For HfTi3N4 (Cmmm), we looked for the share of N replaced by O at which the lattice parameter c was 3.040 Å, give or take 0.001 Å. We ran PBEsol in VASP 6.6.1 at one setting after another. We restricted ourselves to 0, 6.25, 12.5 and 25 %, because no calculations could be carried out at any other setting.

At 25 %, the first calculation gave 3.058 Å. We had started at one end of the range, and the result there was already too high. Because no setting lay further out on that side, the search could only continue in the other direction. The next run used 12.5 % and returned 3.048 Å. The last two runs defined a straight line, which met the target at about 2.5 %. We chose 0 % as the nearest setting, and it gave 3.039 Å. This met the target of 3.040 Å within the tolerance, so we stopped.

For reference, every run from the steps above is collected here in the order it was carried out.

| share replaced (%) | c (Å) |
|---|---|
| 25 | 3.058 |
| 12.5 | 3.048 |
| 0 | 3.039 |